The goal is to find, among 17 crystals that contain aluminium, one with a volume per atom of 33.56 Å³ to within 0.90 Å³. We compute the volume per atom candidate by candidate, using vdW-DF-cx in SIESTA.

Each candidate comes with a known mean atomic mass:

| candidate | mean atomic mass (u) |
|---|---|
| GaAlSb2 (Cm) | 85 |
| AlIn2N3 (I-4m2) | 50 |
| VAlAs2I2 (Cm) | 80 |
| AlIn2Sb3 (C222_1) | 104 |
| Al2RhRu (P4/mmm) | 64 |
| LaAl2BiO6 (I-42m) | 50 |
| Hf2Al3Au (R-3m) | 106 |
| LiNbAlBiO6 (Pm) | 43 |
| Ti2AlCo2Ir (Amm2) | 72 |
| LaAl2 (cubic Laves) | 64 |
| AlCuBrN (R3m) | 46 |
| Mg7Al (P-6m2) | 25 |
| La2AlCu (P4/mmm) | 92 |
| AlRu (CsCl type) | 64 |
| AlCuO2 (I-42d) | 31 |
| AlCuO2 (P4/mmm) | 31 |
| InAlSb2 (P-4m2) | 96 |

Because earlier results for crystals that contain aluminium show a higher mean atomic mass mostly paired with a larger volume per atom, the mean atomic mass guides which candidate to try.

First up is LaAl2, at 22.12 Å³. This undershoots. The search turns to AlIn2Sb3, whose mean atomic mass is higher at 104 u. The result is 33.47 Å³. So the search is over, since this crystal is the one being looked for.